Among 9 crystals with the rock-salt structure, one is sought whose Grüneisen parameter is 1.500 within 0.030. Calculations with PET-OMAD-S in UPET 0.3.1 are run on one candidate after another. Earlier calculations give the formation energy for each candidate:

```
candidate  formation energy (eV/atom)
CaTe                          -1.6623
BaS                           -2.1112
HfN                           -1.9356
InTe                          -0.2972
NaBr                          -1.6611
RbBr                          -1.8436
CaS                           -2.2247
MgS                           -1.4982
SrS                           -2.2078
```

The choice is guided by earlier results for crystals with the rock-salt structure. There, crystals with a higher formation energy mostly had a larger Grüneisen parameter. Candidate one is CaS, which gives 1.290. That is too low, so next is a crystal with a higher formation energy. This is RbBr, at -1.8436 eV/atom, and it gives 1.673. Drawing a straight line through the last two results, the target should lie near a formation energy of -2.0157 eV/atom. The closest remaining candidate is HfN (-1.9356 eV/atom), which gave 1.503. That matches 1.500 within the tolerance, so this is our crystal.